To find the crystal among 14 crystals that contain zinc whose formation energy is -2.8131 eV/atom, within 0.0800 eV/atom, the candidates were calculated one by one with MACE at the MACE-MPA-0 level.

For each of the candidates, the volume per atom had already been calculated previously, and the values are listed below.

```
candidate	structure	volume per atom (Å³)
Er2ZnSi	P4/mmm	21.4
MgZnCd2O4	Cm	14.6
Zn6TeSe3S2	P3m1	23.5
Zn2AgBiO4	Pmc2_1	14.2
ZnGeN2	Pna2_1	11.8
ZnAs	Pbca	20.4
Sc2ZnSiO6	P-6m2	11.5
MgZnSnO4	Pmc2_1	11.9
Mg2ZnHgTe4	R3m	33.9
Zn2Ge2Sb3P	C2	26.7
TiZn2Ni	Heusler	13.5
Zn4SiS6	Cc	20.4
ZnIn2O4	R3m	13.6
MgZnH4Se2O10	P-1	11.3
```

Previous results for crystals that contain zinc reveal a tendency for a larger volume per atom to accompany a higher formation energy, and the candidates were chosen with this in mind.

The search begins with Mg2ZnHgTe4, for which the calculation gives -0.6065 eV/atom. Since the result is too high, I chose a crystal with a smaller volume per atom next, namely MgZnCd2O4 (14.6 Å³), and it gives -1.6353 eV/atom. The value is above the target, so the search moves to a candidate with a smaller volume per atom. This is Sc2ZnSiO6, whose volume per atom is 11.5 Å³, and it gives -2.7899 eV/atom. This is close enough to the target of -2.8131 eV/atom, so this crystal is the one that was sought, found after three runs.